The task is to determine the biaxial strain in the (100) plane that brings the in-plane stress of Al4AsP3 (Pm) to 1.0 GPa ± 0.2 GPa, by calculations with PET-OMAD-S+D3(BJ) in UPET. Results can be obtained at -1.5, -0.75, +0.75 and +1.5 %, but not at intermediate settings.

The first run, at −0.75 %, gives −1.2 GPa. The value so far is too low. Since more stretching needs more tensile stress, the next setting is +1.5 %. It gives 2.2 GPa. A straight line through the last two runs reaches the target at about +0.71 %. The nearest available setting is +0.75 %, which gives 1.1 GPa. The search ends here, after three runs. The result is within the tolerance.